This section asks what thickness of a film with (110) faces brings the mean nearest-neighbour distance of TiN (rock salt) to 2.026 Å. A tolerance of 0.002 Å applies, and the calculations use PBE in Quantum ESPRESSO. Runs can be carried out at 6, 7.5, 9 and 10.5 Å, and at no other setting.

The first setting tried is 6 Å. It gives 2.010 Å. The first run used an extreme setting, and its value was too low. Only settings on one side therefore remain. The next run uses 9 Å. It gives 2.050 Å. The target is enclosed by the runs at 6 Å and 9 Å. The setting 7.5 Å lies between these and is tried next. It yields 2.026 Å. This meets the target of 2.026 Å within the tolerance. Three runs were needed in total.